The aim of this series is to determine at which biaxial strain in the (001) plane the density of Ba2TiSnO6 (P4/mmm) reaches 6.28 g/cm³, within 0.03 g/cm³. Calculations with PBE in GPAW are used to answer this. It should be noted that results can be obtained only at 0, +1.5, +3 and +4.5 %.

The initial run was made at 0 % and produced 6.46 g/cm³. It is established that stretching a crystal usually lowers its density. Given that the value so far is too high, the next setting to examine is +1.5 %, and its result is 6.34 g/cm³. The direction of the last step was correct, but its size was not sufficient. Proceeding further to +3 % gave 6.21 g/cm³. The available settings do not permit a result within the tolerance. The results for +1.5 % and +3 %, which are adjacent, bracket the target of 6.28 g/cm³ without either falling inside the tolerance. The setting +1.5 % comes nearest, with 6.34 g/cm³, and linear interpolation gives an estimate of about +2.2 % for the target.